Finding a crystal with a wanted degree of spin polarisation near the Fermi level among crystals of space group Cmmm

We are looking for a crystal among 9 crystals of space group Cmmm whose degree of spin polarisation near the Fermi level is 7 %, to within 1 %. Each candidate is calculated with LAK in VASP, one after the other. Before these calculations, the structures had already been relaxed with PBEsol. For each candidate we already know the mean atomic mass, as shown below.

| candidate | mean atomic mass (u) |
|---|---|
| IrRu | 147 |
| MnNi2Pt | 92 |
| NbRuO4 | 43 |
| TaRuO4 | 58 |
| VPbO4 | 54 |
| CoAg | 83 |
| FeNi3 | 58 |
| NiCuCl4 | 44 |
| FeNi2Pt | 92 |

Within crystals of space group Cmmm, earlier results link a higher mean atomic mass to a lower degree of spin polarisation near the Fermi level in most cases. This relation shapes the choice of candidates.

A first run for FeNi2Pt yields 55 %.

The target lies lower, so we went to a crystal with a higher mean atomic mass: IrRu, at 147 u, which gives 8 %.

This crystal is the one we were looking for, so the search stops here.